Which of the 13 crystals of three elements reaches a volume per atom of 38.55 Å³, within 0.80 Å³, follows from calculations with PET-MAD-S 1.6+D3(BJ) in UPET, run for one candidate at a time.

Below, the table shows the mean atomic mass of each candidate, available beforehand.

```
candidate  structure  mean atomic mass (u)
Ga4SeS3         P3m1                    57
Rb2PtI6        Fm-3m                   125
Ga5As3P2          Cm                    64
Cs2SnCl6       Fm-3m                    66
AlInP2          P3m1                    51
ScAgBr4         P2/m                    79
V3Al3N8         R-3m                    25
SiSn3Se8       P-3m1                    85
Hg7Se2S5       I-4m2                   123
CaSeO3          Pnma                    33
InAsS4           I-4                    53
LiC2N3          Cmcm                    12
Ag4I3Cl         P3m1                   106
```

Earlier results for crystals of three elements show that those with a higher mean atomic mass mostly have a larger volume per atom. This guides the choice of candidates.

1. The first result, for Ga5As3P2, is 21.39 Å³.
2. That is too low, so the next candidate has a higher mean atomic mass: Rb2PtI6, with a mean atomic mass of 125 u. It gives 38.61 Å³.

After two runs, Rb2PtI6 reaches the target with a value of 38.61 Å³.